### Which pressure gives GaAl3N4 (Pm-3m) the wanted minimum direct gap

Finding the pressure at which the minimum direct gap of GaAl3N4 (Pm-3m) is 3.39 eV, within 0.03 eV, took several HSE06@PBE calculations in GPAW 26.7.0, which I describe below. I should add that the structures used here had already been relaxed with PBEsol. I should add that I can only run the calculations at 0, 4, 8 and 16 GPa and at nothing in between.

I started at 0 GPa and got 3.21 eV.

Since the starting run sat at the extreme end of the range and its result was already too low, the search could only move the other way. I tried 8 GPa next and got 3.51 eV.

On a straight line through the previous two points the target falls at about 4.8 GPa. Taking the nearest setting, 4 GPa, gave 3.37 eV.

Since this lies within the tolerance, the search was complete after three runs.

The runs I mentioned are gathered in the following table, in the same order as I ran them.

| pressure (GPa) | minimum direct gap (eV) |
|---|---|
| 0 | 3.21 |
| 8 | 3.51 |
| 4 | 3.37 |